Which of the crystals of space group P4/mmm reaches the wanted bulk modulus

Among 12 crystals of space group P4/mmm, one with a bulk modulus of 40 GPa (tolerance 7 GPa) is wanted. Candidates are calculated singly with PBEsol in VASP. The volume per atom of each candidate is known from earlier calculations:

| candidate | volume per atom (Å³) |
|---|---|
| CsNaI2 | 47.07 |
| MgPbSeS | 23.55 |
| Y3InN4 | 13.93 |
| TiTaRu2 | 14.76 |
| Sc2SeS | 18.42 |
| Zn2SeS | 17.14 |
| Ti3Al2W | 15.80 |
| Ba2ZrTiO6 | 13.66 |
| CaHf2PbO6 | 13.63 |
| Zr2NiAg | 17.37 |
| Mn6ZnGeC2 | 10.69 |
| AuPdSn4 | 23.50 |

Earlier results for crystals of space group P4/mmm show that those with a larger volume per atom mostly have a lower bulk modulus. This guides the choice of the next candidate.

First, Zn2SeS is calculated, giving a bulk modulus of 90 GPa. The result is above the target. We move to a larger volume per atom and try MgPbSeS (23.55 Å³), which gives 61 GPa. Too high. The next candidate, CsNaI2, has a larger volume per atom of 47.07 Å³ and gives 12 GPa. Status: no hit. The results collected so far and the search rule narrow the volume per atom of the wanted crystal to between 23.55 Å³ and 47.07 Å³. None of the candidates not yet run lies inside this window. The closest value was 61 GPa, for MgPbSeS.